# Which pressure gives Sb2Te3 (R-3m) the wanted volume per atom

Target: a volume per atom of 31.654 Å³, within 0.100 Å³, for Sb2Te3 (R-3m). Setting varied: pressure. Method: PBE+D3 in CP2K 2026.2. Calculations are available only at 0, 1, 2 and 4 GPa.

Run one, at 4 GPa: 30.149 Å³. The current value is too low, and pressure lowers the volume per atom. This points to 1 GPa as the next setting. It gives 31.945 Å³.

Since the target falls between the values at 1 GPa and 4 GPa, the run at 2 GPa, between them, comes next and gives 31.259 Å³. Between 1 GPa and 2 GPa the result crosses 31.654 Å³, yet neither setting falls within tolerance. The nearer of the two is 1 GPa, giving 31.945 Å³. Interpolating linearly between them gives about 1.4 GPa for the target.